# Selecting from crystals with the rock-salt structure by elastic constant C11

This section searches 10 crystals with the rock-salt structure for one with an elastic constant C11 of 312.30 GPa, within 7.00 GPa, calculating one candidate at a time with PET-MAD-S 1.6 in UPET.

Earlier calculations give the following values of mean nearest-neighbour distance for the candidates.

```
candidate	mean nearest-neighbour distance (Å)
LaS	2.9471
LaN	2.6170
TiN	2.1207
YSb	3.1009
YAs	2.9102
PbTe	3.2757
GaP	2.5556
MgO	2.1012
YN	2.4536
YP	2.8444
```

Since earlier results for crystals with the rock-salt structure show a lower elastic constant C11 mostly where the mean nearest-neighbour distance is larger, the candidates are chosen with this in mind.

Starting with LaS, the calculation gives 197.15 GPa.

Since the result is too low, the next candidate has a smaller mean nearest-neighbour distance. LaN, with 2.6170 Å, gives 252.95 GPa.

With the value below the target, YN is tried next for its smaller mean nearest-neighbour distance of 2.4536 Å. The result is 308.99 GPa.

That is close enough to 312.30 GPa, so the search stops after three runs.